Which of 9 point defects in crystals that contain indium has a maximum gap near the Fermi level of 2.4 eV, within 0.1 eV? The maximum gap near the Fermi level is calculated with r2SCAN in the unnamed code, one candidate at a time.

From previous calculations, the changes in volume per atom of the candidates are:

```
candidate  crystal structure                      defect  change in volume (%)
KInP2S7                   C2  Si-doped, cell of 33 atoms                 0.473
InSb             zinc blende  Mo-doped, cell of 32 atoms                -0.971
InP              zinc blende  Lu-doped, cell of 32 atoms                 0.870
Ga7InP8                I-4m2  As-doped, cell of 32 atoms                 0.706
AlGaInSb3                 Cm  Se-doped, cell of 36 atoms                 0.129
GaIn2AsP2                 Cm  Cd-doped, cell of 36 atoms                -0.202
La2ScInO6             P2_1/c  Sn-doped, cell of 40 atoms                 0.855
LiInSe2             I4_1/amd  Cl-doped, cell of 32 atoms                -0.586
InAgS2                 I-42d  Cd-doped, cell of 32 atoms                -0.302
```

To choose among the candidates, we use what earlier results show for point defects in crystals that contain indium: a larger change in volume per atom mostly comes with a larger maximum gap near the Fermi level.

For Cl-doped LiInSe2, the first candidate, the result is 0.5 eV. That is below the target, so the next candidate has a larger change in volume per atom: Si-doped KInP2S7, at 0.473 %. It gives 2.4 eV. The result is within the tolerance. This is the crystal we were searching for.